The task is to determine at which pressure the lattice parameter c of LiZn3B (P6/mmm) comes to 5.73 Å within 0.01 Å. Each run is a PBE calculation in GPAW 26.7.0. We are restricted to the settings 0, 3, 6, 9 and 12 GPa, and no other runs can be performed.

At 6 GPa, the starting point, the result is 5.65 Å. So far the value is too low. Since pressure usually shortens the lattice parameters, the next setting should lie on the side that corrects this, and we therefore try 3 GPa, which gives 5.69 Å.

A linear estimate from the last two points puts the target at roughly 0.0 GPa, so the next run is at 0 GPa, the nearest setting we can use. It yields 5.73 Å. The result is within the tolerance of the target, so we stop here, having made three runs.